To settle which biaxial strain in the (0001) plane yields a volume per atom of 20.2 Å³ for NbWSe2S2 (P-6m2), within 0.1 Å³, a series of PBE+D3(BJ) calculations was run in GPAW. Because runs can only be performed at 0, +1, +2 and +3 %, the question comes down to choosing among these settings.

To begin with, a run at 0 % gives 19.2 Å³.

So far the result is too low. Physics offers a guide here: stretching a crystal usually gives it more volume. Following that hint, the next run uses +2 % and yields 19.8 Å³.

A linear estimate from the last two runs points to roughly +3.3 %, so the next run uses the nearest available setting, +3 %, and yields 20.1 Å³.

The result sits close enough to the target to count as a hit, and the search finishes after three runs.